Using UPET 0.3.1 with PET-OMat-S, we searched for the strain along [010] under uniaxial stress that brought the transverse strain of Fe2CoNi (P2/m) to 0.90 %, within a tolerance of 0.08 %. Only the settings -2, -1, +1 and +2 % were available for the calculations.

At −1 %, the initial run resulted in 0.39 %.
Because a crystal that is stretched in one direction usually shrinks across it and the last result was too low, the search proceeded to −2 %. This run gave 0.85 %.
The result was accordingly accepted as matching the target of 0.90 %, and the search was stopped.